The aim is a crystal among 12 crystals of space group Cmmm that contain oxygen whose density is 4.781 g/cm³, within 0.200 g/cm³. The density is obtained with r2SCAN in VASP 6.6.1 for one candidate after another.

The mean atomic mass is already known for each candidate:

\begin{tabular}{lr}
\hline
candidate & mean atomic mass (u) \\
\hline
TaVO5 & 44.6 \\
RhIrO4 & 59.9 \\
TaTeO & 108.2 \\
ZrHfO4 & 55.6 \\
Sr2I2O & 89.0 \\
Sr3HfTa2O9 & 63.1 \\
Ba3HfSn2O9 & 64.8 \\
Mg3ZnO4 & 25.3 \\
MgZn3O4 & 35.6 \\
Nb3VO8 & 38.1 \\
SrZr2PbO6 & 57.3 \\
NbAlO4 & 30.6 \\
\hline
\end{tabular}

The choice among crystals of space group Cmmm that contain oxygen is guided by earlier results. Within crystals of space group Cmmm that contain oxygen, a higher mean atomic mass mostly comes with a higher density.

First, RhIrO4 is calculated: 9.386 g/cm³.

With the value too high, the next candidate is Mg3ZnO4, with a lower mean atomic mass (25.3 u). It yields 4.481 g/cm³.

A straight line through the last two points suggests a mean atomic mass of about 27.4 u, so NbAlO4, with 30.6 u, is next. It gives 4.940 g/cm³.

This is the crystal that was looked for, and the search ends.